The question is which of 12 crystals that contain yttrium has an effective hole mass of 0.382 mₑ, within 0.030 mₑ. The effective hole mass is calculated with WC in FLEUR MaX-R8.1, one candidate at a time. Structural relaxation preceded these calculations and used PBE.

For each candidate, the band gap is known from earlier calculations and appears in the following table.

```
candidate          band gap (eV)
YGaN2 (I4_1/amd)           1.577
Y2ScInN4 (I4/mmm)          0.439
Y2ScGaN4 (R-3m)            0.564
YBiTeO2 (I4mm)             0.673
YScAlInN4 (Pmm2)           1.343
YScAlN3 (Pmmm)             0.493
YAlN2 (R-3m)               0.649
YScAl2N4 (Pmm2)            0.779
LaYBr6 (P-6)               3.041
Y2ScInN4 (R-3m)            0.803
LiYTe2 (R3m)               1.498
YAlN2 (I4_1/amd)           1.083
```

Within crystals that contain yttrium, those with a larger band gap have mostly shown a larger effective hole mass in earlier results, and the selection follows this rule.

The search opens with YScAlInN4, at 0.619 mₑ.

With the result above the target, the search moves to a smaller band gap and takes Y2ScInN4 (R-3m) (0.803 eV), which gives 0.428 mₑ.

Following a straight line through the two latest results, the target lies at a band gap near 0.673 eV, so YBiTeO2 (0.673 eV), the nearest remaining candidate, is tried and gives 0.371 mₑ.

The search therefore ends here, with this crystal as the one sought.